Adjusting biaxial strain in the (0001) plane to reach a set band gap for AlBN2 (P3m1)

Calculations with G0W0@PBEsol in VASP serve to determine the biaxial strain in the (0001) plane at which AlBN2 (P3m1) reaches a band gap of 5.577 eV, within 0.020 eV. Structures used here come from an earlier relaxation with PBEsol. Calculations can be carried out only at the following settings: -2.4, -1.6, -0.8 and 0 %.

The first run, at -1.6 %, gives 5.344 eV. The result lies below the target, but one run cannot tell which way to move. At 0 %, the second run gives 5.589 eV. This meets the target of 5.577 eV within the tolerance, and no further runs are needed after two runs. By interpolation, the setting for exactly 5.577 eV is about -0.078 %.